# Tuning the mean nearest-neighbour distance of Pb2SeS (Cm) by share of S replaced by Te

Target: mean nearest-neighbour distance of 2.954 Å for Pb2SeS (Cm), within 0.006 Å. Setting to vary: share of S replaced by Te. Calculations with PBE in CP2K. Settings are limited to 0, 33.3, 66.7 and 100 %. Other values cannot be run.

Started at 0 %. Result: 2.913 Å.

Too low at the first run, which sat at the edge of the settings. So we can only go one way. The next run uses 33.3 %. Result: 2.951 Å.

That is within the tolerance. We stop here.